**Finding the biaxial strain in the (0001) plane that gives Ti2GeC (P6_3/mmc) the mean nearest-neighbour distance we want**

The question was at which biaxial strain in the (0001) plane the mean nearest-neighbour distance of Ti2GeC (P6_3/mmc) reaches 2.283 Å, within 0.001 Å. I answered it with PBEsol calculations in Quantum ESPRESSO 7.5. Runs are possible at 0, +1, +2 and +3 % and at no setting in between.

I started at 0 %, which gave 2.258 Å. With the current value too low, and given that stretching a crystal usually moves its atoms apart, the sensible next step was +1 %. It produced 2.266 Å.

Going by a straight line through the last two points, about +3.1 % should hit the target. The nearest setting, +3 %, gave 2.283 Å. With that, the target of 2.283 Å is met within the tolerance, and the search is done.